Which of 11 films that contain sulfur has a work function of 4.681 eV, within 0.090 eV? We calculate the work function for one candidate at a time, with PBE in SIESTA.

Earlier calculations give the mean nearest-neighbour distance of each candidate. The table lists them.

```
candidate         crystal structure                     film  mean nearest-neighbour distance (Å)
Mg2HgPbS4(110)                    –  11 Å, Pb at the surface                                2.639
Cd2SeS(11-20)                  R-3m                    5.9 Å                                2.737
Nb2SnS(010)                    Imm2                    7.1 Å                                2.576
Al4P2S3(11-20)                    –    8 Å, S at the surface                                2.313
PtTeS(11-20)                   P3m1                    5.8 Å                                2.469
Al4P2TeS2(11-20)                  –   8 Å, Te at the surface                                2.442
Rb2PtS2(100)                   Immm                    7.4 Å                                2.649
Cr5S4O6(001)                      –    7 Å, S at the surface                                1.887
Ni3S2(0001)                     R32                    7.0 Å                                2.230
LiNiSO(11-20)                   R3m                    4.6 Å                                1.966
Sn2SO3(010)                       –   12 Å, S at the surface                                2.121
```

Earlier data on films that contain sulfur show a trend. Those with a larger mean nearest-neighbour distance mostly have a smaller work function. We let this trend guide the search.

Rb2PtS2(100) goes first. It gives 2.535 eV. This is too low. So we pick a crystal with a smaller mean nearest-neighbour distance: LiNiSO(11-20), with 1.966 Å. It gives 4.690 eV. This crystal meets the target. No further calculation is needed.